# Biaxial strain in the (001) plane as a means of setting the volume per atom of Ti2SiGeN4O2 (P1)

We seek the biaxial strain in the (001) plane at which the volume per atom of Ti2SiGeN4O2 (P1) equals 14.71 Å³ to within 0.02 Å³. The calculations use PBEsol as implemented in GPAW 26.7.0. Runs are limited to -1, -0.5, 0, +0.5 and +1 %, and no intermediate settings are available.

The initial calculation at 0 % yields 14.80 Å³.

So far the value is too high. It is known that stretching a crystal usually gives it more volume. The search therefore moves to -0.5 %, which gives 14.72 Å³.

With this, the target of 14.71 Å³ is met within the tolerance, and the search stops here.